The task is to find the strain along [0001] under uniaxial stress at which Si11Ge3 (R3m) has a uniaxial stress of -1.63 GPa. A deviation of 0.20 GPa is allowed. Each run is a calculation with Tersoff, done in LAMMPS. The allowed settings are -1, -0.5, +0.5 and +1 %. We cannot run a calculation at any other setting.

The first run is at -0.5 %. It gives -0.83 GPa. We have a value that is too high. It is known that more stretching needs more tensile stress. This points to -1 % as the next setting. That run gives -1.66 GPa. The target of -1.63 GPa is reached within the tolerance. The search ends after two runs.